Here we search for the biaxial strain in the (001) plane that gives ZrO2 (P4_2/nmc) a band gap of 5.869 eV, within 0.030 eV, using HSE06@PBE in GPAW. The structures themselves were relaxed with PBE, not with the method used for the values. Only the settings -2, -1, 0, +1 and +2 % are available for runs.

We start at 0 % and get 6.059 eV. Too high. To learn which way to move, we run a second time at +2 % and get 5.653 eV.

A straight line through the last two runs reaches the target at about +0.9 %. The nearest available setting is +1 %, which gives 5.854 eV. That is close enough to the target of 5.869 eV, and we are done after three runs.

For reference, the table gives every run in the order in which it was done.

| strain (%) | band gap (eV) |
|---|---|
| 0 | 6.059 |
| 2 | 5.653 |
| 1 | 5.854 |